# Progress on adjusting strain along [11-20] under uniaxial stress to bring the volume per atom of Zn2SeS (P3m1) to a target value

For Zn2SeS (P3m1), the task is to tune the strain along [11-20] under uniaxial stress until the volume per atom is 20.667 Å³, within 0.020 Å³. Each setting is calculated with PBEsol in VASP 6.6.1. Only the settings -1.5, 0, +1.5 and +3 % are available for runs.

Our first calculation was done at +3 %. It gives 21.031 Å³.
Our current value was too high. Physics helps here: stretching a crystal usually gives it more volume. That fixes the side of the next setting, +1.5 %, and the run there gave 20.915 Å³.
From a linear estimate through the last two points, the target lies near −1.7 %. We ran the closest available setting, −1.5 %, and obtained 20.661 Å³.
This result is inside the tolerance, so the search is complete.